### Locating the biaxial strain in the (10-10) plane at which Be (hcp) attains a given Drude plasma energy

The aim was to find the biaxial strain in the (10-10) plane for which Be (hcp) has a Drude plasma energy of 5.743 eV, to a tolerance of 0.003 eV. Calculations were carried out with PBE in VASP. Runs are available at -1.5, -0.75, 0, +0.75 and +1.5 % and at no other settings.

The first run was performed at 0 % and gave 5.686 eV. The result lies below the target. To establish the trend, a second point was calculated at −1.5 %, giving 5.744 eV. With this value inside the tolerance, the search was concluded. Interpolating between the runs, exactly 5.743 eV would be reached at about −1.474 %.